### Minimum direct gap screening of crystals that contain silicon

We search 9 crystals that contain silicon for a minimum direct gap of 1.29 eV within 0.20 eV, running r2SCAN in GPAW 26.7.0 on one candidate after another. The structures are relaxed with PBEsol first and then used as they are.

We have the mean atomic mass for all candidates in advance, as listed here.

| candidate | mean atomic mass (u) |
|---|---|
| SiGe3 (P6_3mc) | 61.5 |
| Si2GeO6 (C222) | 25.0 |
| SiO2 (P6_222) | 20.0 |
| Si5Ge (I-4m2) | 35.5 |
| Si3Sn (P-4m2) | 50.7 |
| MgSiAs2 (Pna2_1) | 50.6 |
| Si3N4 (I-43d) | 20.0 |
| SiSnC2 (P-4m2) | 42.7 |
| HfSiO4 (Cmmm) | 45.1 |

The choice draws on earlier results for crystals that contain silicon: where the mean atomic mass is higher, the minimum direct gap is mostly smaller.

The first calculation, for Si2GeO6, returns a minimum direct gap of 5.41 eV. That is too high, so the next candidate has a higher mean atomic mass: Si3Sn, at 50.7 u. It gives 0.68 eV. Fitting a straight line to the last two points gives a mean atomic mass of roughly 47.4 u. Of the remaining crystals, HfSiO4 comes closest at 45.1 u. It yields 2.52 eV. A straight line through the last two results puts the target at a mean atomic mass of about 48.8 u. The closest remaining candidate is MgSiAs2, at 50.6 u, and it gives 1.96 eV. After four runs, the search stops with no hit. The rule that guides it points to a mean atomic mass from 50.6 u to 50.7 u, and the remaining candidates all lie outside that window. Si3Sn comes closest, with 0.68 eV.